Selecting from crystals of space group P3m1 by minimum optical phonon frequency

Problem: which of the 11 crystals of space group P3m1 has a minimum optical phonon frequency of 81 cm⁻¹, to within 5 cm⁻¹? The minimum optical phonon frequency is calculated with PBE in VASP, one candidate at a time.

The candidates and their bulk moduli, as found in earlier calculations, are given in the table.

| candidate | bulk modulus (GPa) |
|---|---|
| Al2GaSbAs2 | 56.6 |
| Al3NiPt | 140.4 |
| MgCoO2 | 125.1 |
| NbSiC2 | 194.0 |
| AlCoCu | 134.5 |
| Zn6Te2Se3S | 52.2 |
| Ga3AsP2 | 70.5 |
| MgZn2CdTe4 | 37.7 |
| LuBiO3 | 132.5 |
| Zn5HgTe4Se2 | 44.0 |
| MgSiN2 | 149.8 |

Among crystals of space group P3m1, a higher bulk modulus has mostly gone with a higher minimum optical phonon frequency in earlier results, and we use this to choose.

We begin with AlCoCu, which gives 106 cm⁻¹. Since the value exceeds the target, we choose a lower bulk modulus: LuBiO3 (132.5 GPa), which gives 78 cm⁻¹. This is the crystal we were looking for, so the search ends here.